Searching crystals that contain selenium for a target band gap

The aim is to find, among 12 crystals that contain selenium, one whose band gap is 0.4 eV within 0.1 eV. Candidates are done one at a time, with r2SCAN in VASP 6.6.1.

Known beforehand is the mean atomic mass of every candidate:

| candidate | mean atomic mass (u) |
|---|---|
| In3AgP2Se2 (P-4m2) | 84 |
| ZnSe (P6_3mc) | 72 |
| Cd3TeSeS (Imm2) | 96 |
| In4TeSeS2 (Fmm2) | 91 |
| HgPbSe2 (I4/mcm) | 141 |
| CdHgSn2Se2 (Pccm) | 118 |
| Pb8TeSe3S4 (Pm) | 134 |
| Mg3Zn2CdSe3S3 (P31m) | 54 |
| CaMg2Se3 (P-3m1) | 54 |
| Cu3PSe4 (P-43m) | 67 |
| Hg5SeS4 (Cm) | 121 |
| WSe3O12 (R-3) | 38 |

Earlier results for crystals that contain selenium show that a higher mean atomic mass mostly goes with a smaller band gap. This guides the choice among the candidates.

The search starts with In4TeSeS2, whose band gap is 0.2 eV. The result is below the target, so a crystal with a lower mean atomic mass comes next. This is In3AgP2Se2, with 84 u. Its result is 0.4 eV. This crystal matches the target. The search ends after two runs.